Determining the biaxial strain in the (0001) plane that yields a target mean nearest-neighbour distance in ZnS (P6_3mc)

For ZnS (P6_3mc), the biaxial strain in the (0001) plane is to be found at which the mean nearest-neighbour distance equals 2.332 Å within 0.001 Å. To this end, a series of calculations is performed in VASP with r2SCAN. Runs were possible at -1.5, 0, +1.5 and +3 % only, and the discussion below is confined to these settings.

A first run is made at -1.5 %, yielding 2.315 Å.

At 0 %, the calculation gives 2.332 Å. This setting was selected because the preceding value was too low and because stretching a crystal usually moves its atoms apart. This is sufficiently close to the target value of 2.332 Å, and the search ends here.